## Locating a crystal with a given mean nearest-neighbour distance among crystals that contain oxygen

Among 12 crystals that contain oxygen, we look for one with a mean nearest-neighbour distance of 1.661 Å, within 0.020 Å. Each candidate is calculated in turn, using PBEsol in Quantum ESPRESSO 7.5.

The table below gives the known mean atomic mass of each candidate.

| candidate | structure | mean atomic mass (u) |
|---|---|---|
| Mg3ZnO4 | I4/mmm | 25.29 |
| KSbO3 | R-3 | 41.77 |
| NaZnO4 | P2/m | 25.39 |
| SiO2 | Pnma | 20.03 |
| Ti3GeO8 | C2 | 28.69 |
| Ba2NbAlO6 | P4/mmm | 49.05 |
| Cu3AgO2 | R-3m | 55.08 |
| Nb4Sb2O | P-6m2 | 90.16 |
| HfTiO4 | R-3m | 48.39 |
| CsNaH2O2 | Pm | 31.65 |
| Cd2CuO3 | Immm | 56.06 |
| PbSb2O6 | P-31m | 60.75 |

The choice is guided by what earlier results show for crystals that contain oxygen, namely that a higher mean atomic mass mostly comes with a larger mean nearest-neighbour distance. We start with Cd2CuO3, whose mean nearest-neighbour distance comes out as 2.030 Å. That is too high, so next we take a crystal with a lower mean atomic mass: NaZnO4, whose mean atomic mass is 25.39 u. It gives 1.667 Å. So this crystal is the answer, matching 1.661 Å closely enough.